The search covers 9 crystals that contain rhodium. Sought: a volume per atom of 15.85 Å³ within 0.10 Å³, calculated with PBEsol in VASP, one candidate per run.

The table gives the known mean atomic mass of each candidate.

```
candidate,mean atomic mass (u)
HfInRh2 (Heusler),124.78
MnInNiRh (Pmmm),82.84
Rh2WMo (P4/mmm),121.40
NdRh3C (Pm-3m),93.00
Al3CoRh4 (P3m1),68.94
Rb2NaRhF6 (Fm-3m),41.08
LiTiRh2 (Heusler),65.16
AlNiCuRh (P4mm),63.03
Al4Ni3Rh (P4/mmm),48.36
```

The choice of candidate relies on earlier results for crystals that contain rhodium, in which a higher mean atomic mass mostly came with a larger volume per atom.

For AlNiCuRh, calculated first, the result is 12.19 Å³.

A higher mean atomic mass should raise the result. Candidate HfInRh2 (124.78 u) gives 16.37 Å³.

A linear estimate through the last two points gives a mean atomic mass of about 117.10 u. Candidate Rh2WMo (121.40 u) is nearest and gives 14.36 Å³.

End of search, three runs in total. By the results and the rule used to choose candidates, the mean atomic mass sought lies between 121.40 u and 124.78 u. No untried candidate has a mean atomic mass in this window. Closest: HfInRh2, with 16.37 Å³.